Finding a target band gap among crystals that contain aluminium

Candidates: 16 crystals that contain aluminium. Target: a band gap of 1.08 eV, within 0.10 eV. Method WC, code SIESTA, one candidate per run. Geometries were taken from a prior relaxation with PBE. Each candidate's mean atomic mass is available in advance, as listed here.

```
candidate   structure  mean atomic mass (u)
AlGa5N6          P31m                  38.3
YAlSi2O7         C2/m                  25.8
ScZnAlC2        P-4m2                  32.3
Cr3AlCd2S8       R-3m                  47.4
Al6AgAu        P4/mmm                  58.3
LaAlO3         I4/mcm                  42.8
TiAlBi2O6      P4/mmm                  58.9
AlIn5N6          P31m                  57.1
AlCu             C2/m                  45.3
Al3Ga3AsP5       Pmm2                  43.3
Al4NiCu        P4/mmm                  38.4
Al4Co2WMo        Pmm2                  63.2
Al2CoRu       Heusler                  53.5
AlCuPt           Imm2                  95.2
Sc5AlN6          P31m                  28.0
Al6BAs6P         Imm2                  46.7
```

Among crystals that contain aluminium, a higher mean atomic mass mostly goes with a smaller band gap, according to earlier results. The search uses this. The search starts with AlIn5N6, which gives 0.23 eV. The value is below the target, so Al6BAs6P comes next. Its mean atomic mass, 46.7 u, is lower, and its result is 1.01 eV. This is the crystal sought, and the search ends.